## Finding the share of N replaced by C at which Ga3AlN4 (Pm) reaches a target lattice parameter a

In this exercise, we look for the share of N replaced by C at which Ga3AlN4 (Pm) has a lattice parameter a of 5.229 Å, to within 0.005 Å. The calculations use PBE in VASP 6.6.1. The available runs cover 0, 6.25, 12.5 and 25 %, and no other settings.

The first run, at 25 %, gives 5.320 Å. Our first run sat at the end of the range of settings, and its value came out too high. Only settings on one side remain, so we try 6.25 % next, which gives 5.216 Å. We know the target lies between the results at 6.25 % and 25 %. So we calculate at 12.5 %, between these two, and obtain 5.243 Å. No setting reaches the target. The neighbouring settings 6.25 % and 12.5 % give results on either side of 5.229 Å, but neither is within the tolerance. The closest is 6.25 %, with 5.216 Å. A straight line between the two results reaches 5.229 Å at about 9.3 %.

Here are all of these runs together, in the order we carried them out.

```
share replaced (%)  a (Å)
25                  5.320
6.25                5.216
12.5                5.243
```